Using PBEsol in Quantum ESPRESSO 7.5, we calculate the change in volume per atom of candidates from a set of 15 point defects in crystals that contain oxygen, one at a time, until one lies within 0.200 % of 4.191 %. For each candidate, the distance to the site's neighbours is known from previous calculations:

| candidate | crystal structure | defect | mean distance to neighbours (Å) |
|---|---|---|---|
| MgZnIn4O8 | F-43m | 12.5% F | 2.333 |
| MnGeO3 | R-3 | B-doped, cell of 40 atoms | 2.123 |
| RbCuO | I4/mmm | 25% N | 1.784 |
| TiO2 | P4_2/mnm | 25% Pd | 1.997 |
| Si2N2O | Cmc2_1 | Cl-doped, cell of 30 atoms | 2.209 |
| InGaZnO4 | R3m | Li-doped, cell of 28 atoms | 2.015 |
| MgAlInO4 | Imma | Ge-doped, cell of 28 atoms | 2.044 |
| BaO2 | I4/mmm | 25% F | 2.135 |
| ScMnO3 | P6_3cm | Zr-doped, cell of 30 atoms | 2.151 |
| Y2TaNbO8 | C2 | Ba-doped, cell of 24 atoms | 2.588 |
| WMoO6 | Cmcm | V-doped, cell of 32 atoms | 1.826 |
| BaCO3 | C2/m | 16.7% B | 1.368 |
| HfGe3O8 | Cmmm | 6.25% N | 1.966 |
| ZnSnO3 | R3c | Au-doped, cell of 40 atoms | 2.184 |
| Li2ZrTeO6 | R3 | Nb-doped, cell of 40 atoms | 1.982 |

Earlier results for point defects in crystals that contain oxygen show that those with a larger distance to the site's neighbours mostly have a larger change in volume per atom. We use this to guide the choice.

Our first candidate, V-doped WMoO6, gives a change in volume per atom of -0.734 %.

That is too low, so we move to a crystal with a larger distance to the site's neighbours: Ba-doped Y2TaNbO8, at 2.588 Å. It gives 6.214 %.

Fitting a straight line to the last two results gives a distance to the site's neighbours of about 2.366 Å. The best match left is MgZnIn4O8 with 12.5% F (2.333 Å), which comes out at 4.194 %.

This is the one we were looking for, found after three runs.